Which of 13 crystals that contain germanium has a maximum zone-centre phonon frequency without LO shift of 322 cm⁻¹, within 20 cm⁻¹? The maximum zone-centre phonon frequency without LO shift is calculated with optB88-vdW in SIESTA 5.4.2 for one candidate at a time.

Already known for each candidate is the mean atomic mass, given in the following table.

| candidate | mean atomic mass (u) |
|---|---|
| ZrGeCl6 (P-31m) | 47.1 |
| Ge2SeS (Pmn2_1) | 64.1 |
| Ti2SiGe (P-6m2) | 49.1 |
| Ge3SnS4 (Pm) | 58.1 |
| GeSeS (P2/m) | 61.2 |
| Ge2SeS (R-3m) | 64.1 |
| GeSnO3 (Amm2) | 47.9 |
| ZnGeN2 (R-3m) | 41.5 |
| HfGeN2 (P4/mmm) | 69.8 |
| Li2MoGeO6 (R-3) | 27.8 |
| Sc4GeTe7 (P-3m1) | 95.5 |
| Si3Ge (P2_1/m) | 39.2 |
| GeBi2Te4 (R-3m) | 143.0 |

Earlier results for crystals that contain germanium show that those with a higher mean atomic mass mostly have a lower maximum zone-centre phonon frequency without LO shift, which guides the choice among these candidates.

For GeBi2Te4, the first candidate, the result is 151 cm⁻¹. Since the result is too low, the next candidate has a lower mean atomic mass. This is Sc4GeTe7, at 95.5 u, and it gives 242 cm⁻¹. Taking a straight line through the last two results, a mean atomic mass of about 53.7 u should meet the target. This makes Ge3SnS4, at 58.1 u, the next choice, and it gives 301 cm⁻¹. Linear estimation from the last two results suggests a mean atomic mass of about 44.8 u. Nearest among those left is ZrGeCl6, with 47.1 u, which gives 336 cm⁻¹. The crystal thus meets the target within the tolerance, and the search ended.